**Strain normal to the plane of MoN (P6_3/mmc) as a function of biaxial strain in the (10-10) plane**

The aim is the biaxial strain in the (10-10) plane at which MoN (P6_3/mmc) has a strain normal to the plane of -0.53 %, within 0.10 %. Runs with PBE in the unnamed plane-wave code are used to find it. The available settings are limited to -1.6, -0.8, +0.8 and +1.6 %.

The run at -0.8 % comes first and gives 0.55 %.

So far the value was too high. The next setting, +0.8 %, lies on the side indicated by the fact that a crystal that is stretched in a plane usually gets thinner across it. Its result was -0.53 %.

The value is close enough to the target, so no further run is needed. The search took two runs.